Among 10 films with (111) faces, one with a work function of 4.945 eV within 0.060 eV is the goal. We compute the work function candidate by candidate with PBE in VASP. Previous calculations fix the mean nearest-neighbour distance of every candidate. The table below gathers these results.

| candidate | crystal structure | film | mean nearest-neighbour distance (Å) |
|---|---|---|---|
| Ni3Pd(111) | Cu3Au type | 4.2 Å | 2.475 |
| FePd3(111) | Cu3Au type | 11.2 Å | 2.671 |
| CeSn3(111) | Cu3Au type | 10.9 Å | 3.233 |
| Rh(111) | fcc | 19.7 Å | 2.686 |
| InAg3(111) | Cu3Au type | 7.3 Å | 2.974 |
| In(111) | bcc | 5.5 Å | 3.193 |
| MnPt3(111) | Cu3Au type | 6.8 Å | 2.750 |
| La9Mg2In(111) | – | 9 Å, Mg at the surface | 3.465 |
| Co(111) | Fd-3m | 9.4 Å | 2.380 |
| Lu2Ga3Tl3(111) | – | 10 Å, Tl at the surface | 2.949 |

The search draws on a trend among films with (111) faces: in earlier results, those with a larger mean nearest-neighbour distance mostly show a smaller work function.

1. A calculation for CeSn3(111), the first candidate, yields 3.766 eV.
2. The value lies below the target, and FePd3(111), with a smaller mean nearest-neighbour distance of 2.671 Å, comes next. The calculation yields 4.938 eV.

The search therefore ends with this crystal, after two runs.